At what biaxial strain in the (0001) plane does the Fermi velocity of NbMoCN (P3m1) come to 3.662 ×10⁵ m/s, within 0.040 ×10⁵ m/s? This is answered by calculations with PBE, carried out in VASP. Within this data set, results can only be looked up at -2.4, -1.2, 0, +1.2 and +2.4 %.

Starting at +2.4 %, the calculation gives 3.067 ×10⁵ m/s. The first run used a setting at one end of the available range, and its value came out too low. Only settings on one side of it remain, so the next run uses +1.2 %. It gives 3.194 ×10⁵ m/s.

From a straight line through the last two points, the target lies at about -3.2 %. The run at -2.4 %, which is closest to that, gives 3.949 ×10⁵ m/s. The last two runs define a straight line that meets the target at about -1.0 %. The nearest setting available is -1.2 %, where the calculation gives 3.635 ×10⁵ m/s. The result is within the tolerance, so the search stops here.